Finding the biaxial strain in the (0001) plane that gives Mg2ZnO3 (P-3m1) a wanted minimum direct gap

We look for the biaxial strain in the (0001) plane that brings the minimum direct gap of Mg2ZnO3 (P-3m1) to 3.085 eV, allowing a deviation of 0.008 eV. The runs are PBEsol calculations carried out in SIESTA. Calculations are available only at -0.75, 0, +0.75 and +1.5 %, so the answer has to be chosen from among these settings.

Starting at 0 %, the result is 3.143 eV.

That lies above the target. To learn which way to move, we add a run at +1.5 %, which gives 3.032 eV.

Drawing a straight line through the last two results, we expect the target near +0.78 %. We therefore run at +0.75 %, the closest available setting, and obtain 3.090 eV.

Since this lies within the tolerance of the target value, we stop here, having made three runs in total.